Using vdW-DF3-opt2 in Quantum ESPRESSO 7.5, the minimum direct gap was calculated for one candidate at a time, to find which of 8 crystals that contain selenium reaches 1.8 eV, within 0.1 eV.

Previous calculations already provide the formation energy for all candidates. They are collected in the table.

| candidate | structure | formation energy (eV/atom) |
|---|---|---|
| LiInSeS | I2_12_12_1 | −0.955 |
| MgSc2Se4 | R-3m | −1.373 |
| LiGaSeS | I2_12_12_1 | −1.015 |
| Ge3Te2Se | P3m1 | −0.157 |
| Pb3Te2Se | P-3m1 | −0.449 |
| Zn2AlAgSe4 | I-42m | −0.665 |
| GeBi2Se4 | R3m | −0.312 |
| MgAl2Se4 | R-3m | −0.982 |

Earlier data on crystals that contain selenium point the way here. Those with a higher formation energy mostly show a smaller minimum direct gap.

A first calculation for LiGaSeS yields a minimum direct gap of 2.4 eV. Since the value is too high, the next candidate should have a higher formation energy. That is Pb3Te2Se, at −0.449 eV/atom, and it yields 0.6 eV. A linear estimate from the last two results points to a formation energy near −0.826 eV/atom. The closest remaining candidate is LiInSeS, at −0.955 eV/atom, which yields 1.8 eV. The search is finished: this is the crystal that was sought, found after three runs.